### Selecting a crystal from crystals that contain oxygen by its volume per atom

Here 11 crystals that contain oxygen are screened for a volume per atom of 13.33 Å³, within 0.30 Å³. The volume per atom of each candidate is computed separately with PBE in VASP 6.6.1. The candidates and their known mean atomic masses are listed below.

<table>
<tr><th>candidate</th><th>mean atomic mass (u)</th></tr>
<tr><td>TiNiO3 (R3c)</td><td>30.9</td></tr>
<tr><td>ZnCdO2 (P-4m2)</td><td>52.4</td></tr>
<tr><td>Mn2SeSO8 (Amm2)</td><td>29.1</td></tr>
<tr><td>Li4Hf2WMoO12 (C2)</td><td>42.8</td></tr>
<tr><td>MgZn3CdO5 (R3m)</td><td>41.3</td></tr>
<tr><td>AlFe2O4 (spinel)</td><td>29.0</td></tr>
<tr><td>TiAlO3 (R3c)</td><td>24.6</td></tr>
<tr><td>YAlO3 (R32)</td><td>32.8</td></tr>
<tr><td>Li3Co4O4F3 (I4/mmm)</td><td>27.0</td></tr>
<tr><td>CaRuSeO2 (P4/mmm)</td><td>50.4</td></tr>
<tr><td>LaYCu2O4 (C2/m)</td><td>52.4</td></tr>
</table>

Within crystals that contain oxygen, earlier results show a trend. Those whose mean atomic mass is higher mostly have a volume per atom that is larger. This trend guides which candidate is taken next.

ZnCdO2 is calculated first. The result is 14.56 Å³. The result is above the target. The next candidate, CaRuSeO2, has a lower mean atomic mass of 50.4 u and gives 16.27 Å³. The result for CaRuSeO2 runs against the expected trend. Thus the mean atomic mass is not the only factor. Since the result lies above the target, a crystal with a lower mean atomic mass is taken next: MgZn3CdO5, at 41.3 u, which gives 13.19 Å³. With this result, the target of 13.33 Å³ is met within the tolerance. The crystal sought has thus been found.